Runs with PET-OMat-S in UPET determine at which share of Mo replaced by W the mean nearest-neighbour distance of MoTe2 (single layer) comes to 2.7499 Å, within 0.0005 Å. Calculations can be run at 0, 25, 50, 75 and 100 % only.

A first run at 50 % yields 2.7552 Å. Too high. With one run the direction is unknown, so a second run is made at 100 %: 2.7627 Å.

Taking the last two runs as a straight line, the target falls at about 15 %. The closest setting available, 25 %, yields 2.7512 Å. Going further, to 0 %, gives 2.7489 Å. No available setting gives 2.7499 Å within the tolerance. It falls between the results for 0 % and 25 %, and the closer of these is 0 %, with 2.7489 Å. Linear interpolation suggests about 11 %.